**Tuning the volume per atom of In3SbAsP (Pm) through the biaxial strain in the (001) plane**

At what biaxial strain in the (001) plane does the volume per atom of In3SbAsP (Pm) reach 30.033 Å³, within 0.080 Å³? Calculations with r2SCAN in VASP answer the question. The calculations could be run only at -2, -1, 0, +1 and +2 %.

A first run at 0 % returns 29.659 Å³. The result is too low. Basic physics says that stretching a crystal usually gives it more volume. This makes +1 % the sensible next setting. It returns 30.083 Å³. This meets the target closely enough, and the search ends.